This search covers 9 crystals of space group P-6m2 that contain oxygen. It seeks a formation energy of −0.96 eV/atom (tolerance 0.04 eV/atom) and calculates it with PBE+D3(BJ) in VASP for one candidate at a time. Candidates and their mean nearest-neighbour distance, known from earlier calculations:

```
candidate	mean nearest-neighbour distance (Å)
LiBiO2	2.280
RuWO4	2.045
TiMoSe2O2	2.321
VInSe2O2	2.415
VAlSe2O2	2.364
W3MoO8	2.047
VGaSe2O2	2.377
TiWO4	2.025
ScVSe2O2	2.364
```

The choice is guided by earlier results for crystals of space group P-6m2 that contain oxygen: where the mean nearest-neighbour distance is larger, the formation energy is mostly higher as well.

Calculated first, RuWO4 has a formation energy of −1.12 eV/atom.

Below the target. A larger mean nearest-neighbour distance is tried with W3MoO8 (2.047 Å), which gives −1.90 eV/atom.

For W3MoO8, the result moved away from the target. Mean nearest-neighbour distance does not tell the whole story, so the search continues. To bring the value up, VGaSe2O2 follows, whose mean nearest-neighbour distance of 2.377 Å is larger. Result: −0.95 eV/atom.

This is the crystal that was sought, and the search ends.